We want the minimum direct gap of CdSe (zinc blende) to come to 1.865 eV, within 0.050 eV, by changing the thickness of a film with (110) faces. Calculations with PBEsol in VASP show when it does. The choice is limited to 4.3, 8.6, 12.9 and 17.2 Å, the only settings at which runs can be made.

At 8.6 Å, the first result is 1.354 eV. We are too low, and a single run says nothing about the direction. So we also run at 17.2 Å, which gives 0.968 eV. Since the result got worse, the next run goes the other way, to 4.3 Å, which gives 1.885 eV. That is close enough to the target of 1.865 eV, and we are done after three runs.